Goal: find the biaxial strain in the (001) plane that brings the electronic permittivity of Y2C3N6 (C2/m) to 4.74, give or take 0.02. Method: PBEsol, code: the unnamed code. Runs are possible only at -2.4, -1.2, 0, +1.2 and +2.4 %.

We start at 0 % and get 4.64. We are below the target and do not yet know which way to move. So the next run is at -2.4 %, which gives 4.79. From the last two runs, a straight line predicts the target at roughly -1.6 %. The nearest setting on offer is -1.2 %. It yields 4.71. We stop here with no setting that works. The results for -2.4 % and -1.2 % lie on either side of 4.74, and these two settings are next to each other, so there is nothing in between to try. Neither is within the tolerance. The closest is -1.2 %, giving 4.71, and a straight line between the two results crosses the target at about -1.7 %.